The task is to find the biaxial strain in the (0001) plane at which MnCoGe (P6_3/mmc) has a maximum atomic spin moment of 2.765 μB, to within 0.006 μB. The calculations use PBE in Quantum ESPRESSO 7.5. Our choice is restricted to 0, +0.8, +1.6 and +2.4 %, because these are the only settings at which a run can be done.

The first run, at 0 %, gives 2.703 μB. With the first run at one end of the range giving too low a value, the search can only continue toward the other end. The next step is +0.8 %, which yields 2.727 μB. A straight line through the last two runs reaches the target at about +2.07 %. The nearest setting available is +2.4 %, and it gives 2.783 μB. Drawing a straight line through the last two points, we expect the target at about +1.89 %. At +1.6 %, the nearest setting we can use, the result is 2.754 μB. The target of 2.765 μB falls between the results for +1.6 % and +2.4 %, but both miss it by more than the tolerance. Of the two, +1.6 % is closer, giving 2.754 μB. Interpolating linearly between them, we would reach 2.765 μB at about +1.90 %.